The mean nearest-neighbour distance of LiCl (rock salt) as a function of the biaxial strain in the (110) plane

The question here is at which biaxial strain in the (110) plane the mean nearest-neighbour distance of LiCl (rock salt) comes to 2.483 Å, to within 0.005 Å. Calculations with PET-MAD-S 1.6 in UPET are used to find it. The settings open to us are limited to -3, -1.5, 0, +1.5 and +3 %, so only these can be considered.

We start with 0 % and obtain 2.560 Å. The result is too high. Physics helps with the next choice here: stretching a crystal usually moves its atoms apart. Following this, we move to −1.5 %, which gives 2.522 Å. By a linear estimate through the last two runs, the target lies near −3.0 %. The run at −3 %, the nearest available setting, gives 2.483 Å. That lies close enough to the target of 2.483 Å, and the search is complete after three runs.